The search covers 11 films with (010) faces that contain germanium, with a target density of states near the Fermi level of 0.645 states/eV per atom and a tolerance of 0.020 states/eV per atom. The density of states near the Fermi level of one candidate at a time is calculated with PBE in GPAW. For each candidate, the mean nearest-neighbour distance from previous calculations is given in the table below.

| candidate | crystal structure | film | mean nearest-neighbour distance (Å) |
|---|---|---|---|
| Si6GeC(010) | Cm | 9.3 Å | 2.13 |
| W2MoSi3Ge3(010) | Cm | 7.0 Å | 2.56 |
| TiTaSiGe(010) | Cm | 5.4 Å | 2.52 |
| TiPtSiGe(010) | Pmc2_1 | 19.6 Å | 2.51 |
| NiPtGe2(010) | Pmc2_1 | 18.2 Å | 2.42 |
| BaScSiGe(010) | Amm2 | 8.5 Å | 2.75 |
| W2Si3Ge(010) | Amm2 | 6.9 Å | 2.55 |
| TiGe2(010) | Fddd | 10.8 Å | 2.63 |
| WMoSi3Ge(010) | Amm2 | 6.9 Å | 2.55 |
| Ni2SiGe(010) | Pmn2_1 | 10.8 Å | 2.33 |
| TiTaGe2(010) | Amm2 | 6.1 Å | 2.63 |

The choice of candidates follows a trend seen in earlier results for films with (010) faces that contain germanium, where a larger mean nearest-neighbour distance mostly goes with a higher density of states near the Fermi level.

The calculation for TiTaGe2(010), chosen first, gives a density of states near the Fermi level of 0.927 states/eV per atom.

The result is too high. The next candidate, NiPtGe2(010), has a smaller mean nearest-neighbour distance (2.42 Å) and gives 0.447 states/eV per atom.

Drawing a straight line through the two latest results gives a mean nearest-neighbour distance of roughly 2.51 Å. Among the candidates left, TiPtSiGe(010) (2.51 Å) is closest and gives 0.659 states/eV per atom.

This crystal therefore meets the criterion, and the search stops after three runs.